**Finding the thickness of a film with (10-10) faces that gives CrFeSb2 (P-3m1) a target net spin moment per atom**

Using GPAW at the PBEsol level, we search for the thickness of a film with (10-10) faces that brings the net spin moment per atom of CrFeSb2 (P-3m1) to 0.98 μB within 0.03 μB. Runs are available at 3.4, 6.8, 10.2 and 13.6 Å and at no intermediate values.

A first calculation at 6.8 Å returns 1.09 μB. This is too high, and one run does not indicate the direction, so a second run at 13.6 Å follows. It gives 0.91 μB.

The results at 6.8 Å and 13.6 Å bracket the target. At 10.2 Å, between them, the value is 0.99 μB. Agreement with the target of 0.98 μB is within the tolerance, which concludes the search after three runs.